We want to find the share of Se replaced by S at which the lattice parameter a of Cu2HgSnSe4 (I-42m) reaches 5.7087 Å, within 0.0100 Å. We answer this with calculations using MACE-MPA-0 in MACE. Only the following settings are possible for the runs: 0, 25, 50, 75 and 100 %.

We start at 50 %. The result is 5.7668 Å.

The result is too high. One run is not enough to show the direction. So we also run at 25 %, which gives 5.8473 Å.

A straight line through the last two runs reaches the target at about 68 %. The nearest setting we can use is 75 %. It gives 5.7046 Å.

So the target of 5.7087 Å is met within the tolerance. It took three runs.